Determination of the pressure that yields a target change in volume per atom in ThRh2 (P6_3/mmc)

This study seeks the pressure that brings the change in volume per atom of ThRh2 (P6_3/mmc) to -1.7 %, within 0.1 %, by means of PBEsol calculations with the unnamed code. The available runs are restricted to settings of 1.5, 3, 4.5 and 6 GPa.

The first run, at 4.5 GPa, gives -2.5 %.

Because the value is too low and one run alone does not reveal which way to proceed, a second calculation at 3 GPa is carried out. It returns -1.7 %. The result agrees with the target of -1.7 % within the tolerance, which concludes the search.